Our aim was to identify, among 13 crystals that contain titanium, a crystal with a maximum zone-centre phonon frequency without LO shift of 292 cm⁻¹ to within 20 cm⁻¹. Each candidate's maximum zone-centre phonon frequency without LO shift was calculated in turn with PET-OMat-S in UPET. We started from the known mean atomic mass of all candidates, given in the table below.

| candidate | structure | mean atomic mass (u) |
|---|---|---|
| TiMnCo2 | Heusler | 55 |
| HfTiNbN3 | I4mm | 60 |
| TiTaNb2Co4 | Amm2 | 81 |
| ZrTi2TaSi4 | Pmm2 | 60 |
| Hf2Ti3C2N3 | R3m | 57 |
| Ti3PtSi4 | Pm | 56 |
| Ti2NbCN2 | I4/mmm | 38 |
| Ti2Nb3N5 | I4/mmm | 44 |
| TiPd6Si3Ge3 | P-6m2 | 76 |
| TiNiWMo | F-43m | 97 |
| Li2TiWO6 | R3 | 34 |
| Ti2AlAg | P4/mmm | 58 |
| Ti3Mo5 | Im-3m | 78 |

Earlier results for crystals that contain titanium show that those with a higher mean atomic mass mostly have a lower maximum zone-centre phonon frequency without LO shift, and this was used to guide the choice of candidates. Our starting point was ZrTi2TaSi4, for which the calculation gave 392 cm⁻¹. With the value above the target, we moved to Ti3Mo5, whose mean atomic mass of 78 u is higher, and found 271 cm⁻¹. A linear estimate from the latest two points places the target at a mean atomic mass of about 75 u, and TiPd6Si3Ge3, whose mean atomic mass of 76 u is closest among those left, gave 369 cm⁻¹. No crystal matching the target of 292 cm⁻¹ was found. According to the rule that steered the search and the values computed so far, the wanted crystal would have a mean atomic mass somewhere between 76 u and 78 u, and the untried candidates all lie outside this window. The result closest to it was Ti3Mo5's, at 271 cm⁻¹, after three runs in all.